The question is which of 9 crystals of space group P-43m reaches an elastic constant C11 of 76.37 GPa, with a tolerance of 3.00 GPa. Candidates are calculated individually with MACE-MPA-0+D3(BJ) in MACE. The table lists the mean nearest-neighbour distance of each candidate, taken from earlier calculations.

```
candidate  mean nearest-neighbour distance (Å)
Al4Sb3As                                2.5469
Zn3CdO4                                 2.0239
BaNaIn3P4                               2.6503
NbAg3Se4                                2.5451
In4As3P                                 2.6019
Zn3CdS4                                 2.3642
Zn3CdTe4                                2.6804
Zn3CdSe4                                2.4887
Al4AsP3                                 2.3718
```

The candidates are crystals of space group P-43m. For such crystals of space group P-43m, earlier results link a larger mean nearest-neighbour distance with a lower elastic constant C11 in most cases. The choice relies on this link.

1. Starting with Al4Sb3As, the result is 87.68 GPa.
2. Above target. Next is In4As3P, chosen for its larger mean nearest-neighbour distance (2.6019 Å), with the result 78.04 GPa.

This crystal meets the target, which ends the search.